A band gap of 5.07 eV, within 0.02 eV, is targeted for Si3N4 (P31c) by varying the biaxial strain in the (0001) plane. All runs were made in VASP 6.6.1 with PBE. Apart from -2.25, -1.5, -0.75 and 0 %, no settings are accessible to the runs.

The initial run was done at 0 % and yields 4.66 eV.

The first run was made at an extreme of the available settings, and its result was too low. Only settings on one side therefore remain, so -0.75 % was tried next. This gave 4.80 eV.

The linear estimate based on the last two points is about -2.20 %. Since -2.25 % is the nearest setting that can be used, it was run next and yields 5.06 eV.

That lies within the tolerance, and no further runs were needed.